The task: find the strain along [010] under uniaxial stress that gives Si3SnO8 (C2/m) a volume per atom of 9.097 Å³, within 0.006 Å³. We use PET-OMat-S in UPET. The available runs use -2, -1, 0, +1 and +2 %, and nothing lies in between.

At -1 %, the first calculation yields 9.036 Å³. At this point the value is too low. The next run uses +1 %, because stretching a crystal usually gives it more volume, and it gives 9.095 Å³. With this value inside the tolerance, no further run is needed.